## Finding the strain along [001] under uniaxial stress that gives ScInN2 (P4/mmm) the wanted volume per atom

The question here is what strain along [001] under uniaxial stress brings the volume per atom of ScInN2 (P4/mmm) to 12.42 Å³, to within 0.01 Å³. Calculations with PBE in VASP answer it. The settings we could run are -1.5, -0.75, 0, +0.75 and +1.5 %. Nothing in between was computed.

Run 1 at 0 % comes out at 12.34 Å³. The value so far is too low. Since stretching a crystal usually gives it more volume, the next run goes to +1.5 %, which gives 12.42 Å³. This one is inside the tolerance, and the search ends with two runs.